The question was which of these 13 films that contain titanium has a density of states near the Fermi level of 1.169 states/eV per atom, give or take 0.030 states/eV per atom. I ran the candidates one by one with PBE in GPAW 26.7.0. Here is the mean nearest-neighbour distance of each candidate from earlier calculations.

```json
[
  {"candidate": "TiSi(001)", "crystal structure": "Pnma", "film": "12.5 Å", "mean nearest-neighbour distance (Å)": 2.474},
  {"candidate": "TiMoSi2(010)", "crystal structure": "–", "film": "8 Å, Mo at the surface", "mean nearest-neighbour distance (Å)": 2.641},
  {"candidate": "Ti2NbN3(001)", "crystal structure": "I4/mmm", "film": "12.9 Å", "mean nearest-neighbour distance (Å)": 2.092},
  {"candidate": "TiWO4(010)", "crystal structure": "Cmmm", "film": "10.4 Å", "mean nearest-neighbour distance (Å)": 1.949},
  {"candidate": "TiCu(001)", "crystal structure": "P4/nmm", "film": "11.9 Å", "mean nearest-neighbour distance (Å)": 2.598},
  {"candidate": "TiSiGe(001)", "crystal structure": "P2/c", "film": "12.1 Å", "mean nearest-neighbour distance (Å)": 2.552},
  {"candidate": "LaTiSi2(010)", "crystal structure": "Pmc2_1", "film": "18.9 Å", "mean nearest-neighbour distance (Å)": 2.618},
  {"candidate": "TiTa2C3(001)", "crystal structure": "Immm", "film": "14.1 Å", "mean nearest-neighbour distance (Å)": 2.176},
  {"candidate": "TiW5(010)", "crystal structure": "Cmmm", "film": "13.5 Å", "mean nearest-neighbour distance (Å)": 2.705},
  {"candidate": "HfTi2N3(001)", "crystal structure": "Immm", "film": "4.6 Å", "mean nearest-neighbour distance (Å)": 2.126},
  {"candidate": "Hf2TiN3(001)", "crystal structure": "I4/mmm", "film": "6.7 Å", "mean nearest-neighbour distance (Å)": 2.164},
  {"candidate": "HfTi4N5(001)", "crystal structure": "Immm", "film": "7.6 Å", "mean nearest-neighbour distance (Å)": 2.036},
  {"candidate": "TiW(100)", "crystal structure": "P2_1/m", "film": "5.5 Å", "mean nearest-neighbour distance (Å)": 2.620}
]
```

The choice follows a trend seen for films that contain titanium: where the mean nearest-neighbour distance is larger, the density of states near the Fermi level is mostly higher too.

1. The first run was for HfTi4N5(001). It gave a density of states near the Fermi level of 0.546 states/eV per atom.
2. The result was below the target. So I went to a larger mean nearest-neighbour distance and chose TiCu(001) (2.598 Å). That gave 1.161 states/eV per atom.

This one fits, so I stopped here.